# Choice of pressure for a required mean nearest-neighbour distance in BaSe (rock salt)

Task: find the pressure at which the mean nearest-neighbour distance of BaSe (rock salt) reaches 3.2066 Å, within 0.0070 Å. Calculations use optB88-vdW in CP2K 2026.2. Runs are possible at 0, 1.5, 3 and 6 GPa only.

The first run is at 0 GPa. It gives 3.3400 Å. It is known that pressure usually brings the atoms closer together. The value is too high, so 3 GPa is the next setting. It gives 3.2652 Å.

A linear estimate puts the target near 5.4 GPa. The run at 6 GPa, the nearest available, gives 3.2080 Å. This is within the tolerance. The search ends after three runs.

Table of all runs, in the order performed:

| pressure (GPa) | mean nearest-neighbour distance (Å) |
|---|---|
| 0 | 3.3400 |
| 3 | 3.2652 |
| 6 | 3.2080 |